The question: at which shear strain between [110] and [001] does the maximum zone-centre phonon frequency without LO shift of BN (zinc blende) reach 1056 cm⁻¹, within 2 cm⁻¹? We answer it with PBEsol calculations in the unnamed plane-wave code. The setting is limited to a fixed set. It can take 0, +0.75, +1.5 and +2.25 %, and nothing in between.

The first run is at 0 %. It gives 1046 cm⁻¹.

As the first run was made at an end of the range and fell short, there is just one direction left to explore. Trying +1.5 % gives 1067 cm⁻¹.

The linear estimate from the last two runs is about +0.71 %. We take +0.75 %, the closest available setting. The result is 1057 cm⁻¹.

Close enough. The search stops after three runs.